My question here is simple: what strain along [0001] under uniaxial stress brings the maximum zone-centre phonon frequency without LO shift of B2PN (R3m) to 966.95 cm⁻¹, give or take 3.00 cm⁻¹? To find out, I ran PBEsol calculations in VASP. The settings available to me were limited to 0, +0.8, +1.6 and +2.4 %.

I started at 0 % and got 987.12 cm⁻¹. At the edge of the available range, the first setting gives a value above the target. The search is thus restricted to one side. Setting +0.8 % is tried next and yields 968.97 cm⁻¹. That result lies within the tolerance, so two runs were all it took.